### Screening crystals that contain antimony for a target minimum direct gap

Candidates come from a set of 15 crystals that contain antimony, and r2SCAN+D3(BJ) calculations in GPAW give the minimum direct gap of each in turn until one reaches 2.13 eV, within 0.05 eV. From earlier calculations, the formation energy of every candidate is already known:

\begin{tabular}{lr}
\hline
candidate & formation energy (eV/atom) \\
\hline
Al4SbAs3 (I-42m) & -0.494 \\
BiSb3Te5Se (R3m) & -0.190 \\
Sb4Te2Se3S (Cm) & -0.233 \\
Sb4Se3S3 (Pm) & -0.333 \\
Bi2Sb2Te5Se (C2/m) & -0.219 \\
Bi3SbTe6 (Cm) & -0.229 \\
BiSb3Te2Se4 (Cm) & -0.231 \\
SiSbTe3 (R-3) & -0.135 \\
KLi2Sb (Heusler) & -0.656 \\
BiSbTe3 (P2/m) & -0.194 \\
Sb2S3 (Pnma) & -0.392 \\
Mg2SbI (R3m) & -0.648 \\
Bi5Sb3Se12 (Pm) & -0.370 \\
BiSbTeSe2 (R3m) & -0.265 \\
BiSb3Se6 (Cm) & -0.311 \\
\hline
\end{tabular}

Among crystals that contain antimony, a higher formation energy mostly goes with a smaller minimum direct gap, according to earlier results. The search uses this to choose among the candidates.

A calculation on BiSb3Te5Se opens the search and returns 0.30 eV. Since the value is too low, the next choice is KLi2Sb, with a lower formation energy of −0.656 eV/atom. The calculation returns 2.16 eV. This crystal matches the target of 2.13 eV, so no further candidate is needed.